Using GPAW 26.7.0 with r2SCAN, we calculate the work function of one candidate at a time until one of the 9 films that contain tellurium comes within 0.05 eV of 6.43 eV. From earlier calculations we already know the mean nearest-neighbour distance of every candidate. These values are collected in the following table.

```
candidate          crystal structure                     film  mean nearest-neighbour distance (Å)
Ga2Te5(100)                     I4/m                    3.9 Å                                2.671
TaTe4(100)                    P4/mcc                    6.6 Å                                2.852
TeS(010)                           –    9 Å, S at the surface                                2.506
SnPb2Te2Se(11-20)              P-3m1                    6.6 Å                                3.035
Cd2TeSe(100)                  P4/nmm                    6.3 Å                                2.725
TeS2(001)                          –   10 Å, S at the surface                                2.538
RhTe2(001)                      Pa-3                    6.4 Å                                2.630
TeSe2(001)                         –  10 Å, Se at the surface                                2.752
TeSe(010)                          –   9 Å, Se at the surface                                2.596
```

Earlier results for films that contain tellurium show that those with a larger mean nearest-neighbour distance mostly have a smaller work function. We use this to guide the choice.

We begin with SnPb2Te2Se(11-20), which gives 4.30 eV. That is too low, so we turn to a crystal with a smaller mean nearest-neighbour distance: TeS2(001), with 2.538 Å. It gives 6.40 eV. So this crystal fits the target within the tolerance, and we stop here.